Which of 12 films with (010) faces has an ionisation energy of 4.446 eV within 0.100 eV is determined by PBE calculations in VASP 6.6.1, one candidate at a time.

The table lists the band gap of the candidates, taken from earlier calculations.

\begin{tabular}{lrrr}
\hline
candidate & crystal structure & film & band gap (eV) \\
\hline
Cs2Rb2Se3S3(010) & Cm & 15.9 Å & 1.05 \\
Al2InP2N(010) & – & 12 Å, N at the surface & 0.54 \\
AlB2N3(010) & Cm & 5.3 Å & 2.51 \\
YTaO4(010) & P2/c & 5.5 Å & 4.67 \\
Bi4PClO4(010) & C2/m & 3.9 Å & 1.22 \\
In2Sb2Te5Se(010) & Cm & 4.3 Å & 1.66 \\
HfSnO4(010) & Cmmm & 10.4 Å & 1.22 \\
AlIn2SbP2(010) & Imm2 & 4.3 Å & 0.86 \\
ZnCd3Se2S2(010) & Cm & 8.4 Å & 1.59 \\
Ga3InN4(010) & Cm & 8.3 Å & 1.01 \\
KSb(010) & P2\_1/c & 7.1 Å & 0.22 \\
Zn2SnO4(010) & Pbam & 14.6 Å & 1.20 \\
\hline
\end{tabular}

For films with (010) faces, earlier results show band gaps and ionisation energies rising together in most cases, and the choice of candidates follows this.

We start with ZnCd3Se2S2(010), which gives 5.842 eV. Since the value exceeds the target, KSb(010) follows, with a smaller band gap (0.22 eV) and a result of 3.135 eV. The last two results, joined by a straight line, point to a band gap of about 0.88 eV. The nearest candidate left is AlIn2SbP2(010) (0.86 eV), which gives 4.499 eV. This is within tolerance of the target, 4.446 eV, so this crystal is the one sought. The search took three runs.